At what biaxial strain in the (001) plane does Ag3Sn (Pmmn) reach an in-plane stress of -1.44 GPa, to within 0.20 GPa? I run HSE06 calculations in the unnamed plane-wave code to answer that. I can run the calculations at -2, -1, +1 and +2 % and at no other settings.

Starting at +1 %, I get a value of 1.10 GPa. The value so far is too high. Since more stretching needs more tensile stress, I move to -1 %, which gives -1.31 GPa. That result is close enough to -1.44 GPa, and the search ends after two runs.